One at a time, candidates from 15 sheets that contain hafnium are calculated with r2SCAN+rVV10 in VASP, until one shows an ionisation energy of 6.524 eV within 0.040 eV. The geometries come from an earlier relaxation with PBE+D3(BJ). The candidates and their band gap, as found in earlier calculations, are as follows.

```
candidate          form  band gap (eV)
ZrHf3Se8       2 layers          0.669
HfSe2      single layer          0.845
Zr2HfSe6       2 layers          0.600
ZrHf4S10       2 layers          1.408
Hf2TeSe3   single layer          0.240
ZrHfN2Cl2      2 layers          2.276
HfSn2Se6       2 layers          0.546
HfSn2S6    single layer          1.353
Hf2SnS6        2 layers          1.332
HfS2           5 layers          1.309
ZrHf2S6        2 layers          1.401
HfSn3Se8       3 layers          0.528
HfNCl      single layer          2.593
ZrHfS4         2 layers          1.352
ZrHfSe4    single layer          0.707
```

Earlier results for sheets that contain hafnium show that those with a larger band gap mostly have a higher ionisation energy. This guides the choice of the next candidate.

For the first candidate, ZrHf3Se8, the result is 5.814 eV.

Since the value is too low, the search turns to a larger band gap, choosing ZrHf4S10 (1.408 eV). It gives 6.667 eV.

On a straight line through the two latest results, the target corresponds to a band gap near 1.284 eV. Next is HfS2, the closest of those left at 1.309 eV. It gives 6.549 eV.

That matches the target of 6.524 eV, and the search stops with this crystal.